# The minimum direct gap of crystals that contain zinc and the search for a match

The search covers 10 crystals that contain zinc. The goal is a minimum direct gap of 1.630 eV, within 0.050 eV. One by one, candidates get an r2SCAN calculation in VASP. The crystal structures were relaxed beforehand with a different method, PBE.

One property is known from the start: the mean atomic mass. The table lists it for every candidate.

```
candidate,mean atomic mass (u)
ZnCd5SeS5 (P3m1),72
TiZn2SnO6 (C2/m),39
Zn2Ga2O5 (P6_3/mmc),39
MgZn6CdS8 (P-42m),49
Mg3ZnSe2S2 (I4/mmm),45
ZnCdSe2 (P3m1),84
Mg2Zn3CdO6 (P3m1),38
Ca3ZnO4 (Pm-3m),31
MgZnO2 (P-6m2),30
ZnPdO2 (Pmna),51
```

For crystals that contain zinc, earlier results point one way. When the mean atomic mass is higher, the minimum direct gap is mostly smaller. That helps decide which candidate to try.

We start with Zn2Ga2O5. The result is 1.472 eV.

That falls short. Next is Ca3ZnO4, whose mean atomic mass is lower at 31 u. The calculation yields 1.630 eV.

So the search has found its crystal. It took two runs.